The band gap of In6Se5S (single layer) should come to 1.59 eV, within 0.03 eV. The question is which biaxial strain in its plane achieves this. Runs with r2SCAN in GPAW 26.7.0 are used to find out. The search is limited to -1, 0, +1 and +2 %. Runs cannot be made at any other setting.

At -1 %, the first calculation gives 2.15 eV. Run one sat at the edge of the available settings. It came out too high. The remaining candidates all lie on one side. Next is 0 %. Its value is 1.97 eV. The last two runs define a straight line. It meets the target near +2.1 %. The run is made at +2 %, the nearest setting, and gives 1.61 eV. That is close enough to 1.59 eV. No further runs are needed.